Finding the biaxial strain in the (001) plane that gives Si2GeO6 (C222) a target band gap

This search looks for the biaxial strain in the (001) plane that brings the band gap of Si2GeO6 (C222) to 4.323 eV within 0.010 eV, using VASP with PBE. The set of settings that can be run is fixed to 0, +1, +2 and +3 %.

At 0 %, the first calculation comes out at 4.474 eV. With the first run at the end of the range already too high, every remaining candidate lies on one side. The workflow picks +2 % and obtains 4.364 eV. Going by a straight line through the two latest results, the target should be at roughly +2.7 %. So we take +3 %, the nearest available, and obtain 4.291 eV. Neither +2 % nor +3 % gives a result within the tolerance, although the target 4.323 eV lies between them and no setting sits in between. We report +3 % as the closest, with 4.291 eV. Drawing a straight line between the two results suggests the target would be reached near +2.6 %.